## Locating a target electron affinity among films that contain mercury

This search covers 12 films that contain mercury, and the aim is an electron affinity of 4.9 eV within 0.1 eV. Candidates are calculated one by one with LDA in GPAW. Before these calculations, all structures were relaxed with PBEsol.

The table below lists the band gap for each candidate, taken from earlier calculations.

```
candidate            crystal structure                     film  band gap (eV)
HgTe(110)                            –  12 Å, Te at the surface            0.4
Hg3Te2Se(11-20)                   P3m1                    9.1 Å            0.6
Zn2HgTe3(11-20)                   P3m1                    8.8 Å            1.2
Cd2HgTe2Se(11-20)                 P3m1                    6.7 Å            1.1
K2HgO2(110)                     I4/mmm                    8.3 Å            2.2
CdHgTeS(11-20)                    P3m1                    8.7 Å            1.0
CsHgSe(001)                          –   7 Å, Cs at the surface            1.0
RbHgSe(001)                          –   7 Å, Rb at the surface            0.9
HgS(10-10)                      P6_3mc                    7.2 Å            0.2
Cd3Hg2Ge5N10(11-20)                  –   8 Å, Hg at the surface            0.3
KHgSe(001)                           –    7 Å, K at the surface            0.9
Ga2HgSe2(010)                     C2/m                    3.7 Å            1.2
```

For films that contain mercury, earlier results point to a link: a larger band gap usually comes with a smaller electron affinity. The search uses this as a guide.

First in line is KHgSe(001), whose electron affinity is 2.7 eV.

The value lies below the target, so the search turns to a smaller band gap and takes HgS(10-10), at 0.2 eV. This gives 4.9 eV.

That value lies close enough to 4.9 eV, and this crystal ends the search after two runs.